At which pressure does the maximum zone-centre phonon frequency without LO shift of Sc3GaO6 (R-3) reach 643 cm⁻¹, within 4 cm⁻¹? This was determined by PBE calculations in VASP. Only the following settings can be computed: 0, 3, 6 and 12 GPa.

The first run, at 0 GPa, gives 624 cm⁻¹.

With the first run at the outermost setting and its value too low, only settings on the opposite side are left to consider. The next run, at 3 GPa, gives 644 cm⁻¹.

This agrees with the target of 643 cm⁻¹ within the tolerance, and the search ends after two runs.

Between the runs, interpolation gives about 2.85 GPa as the setting for precisely 643 cm⁻¹.